## Finding the biaxial strain in the (001) plane that gives Ge3As4 (I-43d) a chosen strain normal to the plane

For Ge3As4 (I-43d), the task is to find the biaxial strain in the (001) plane at which the strain normal to the plane equals −3.43 % to within 0.30 %. The runs below are PBEsol calculations done in CP2K. You may choose only among -1.6, -0.8, +0.8 and +1.6 %, since no other settings can be run.

The first run, at +0.8 %, gives −1.88 %.

We know that a crystal that is stretched in a plane usually gets thinner across it. With the current value too high, this points to +1.6 % as the next setting, which gives −3.47 %.

That is close enough to −3.43 %, and no further runs are needed.

Between the runs, an interpolation gives about +1.580 % as the point where the value equals −3.43 % exactly.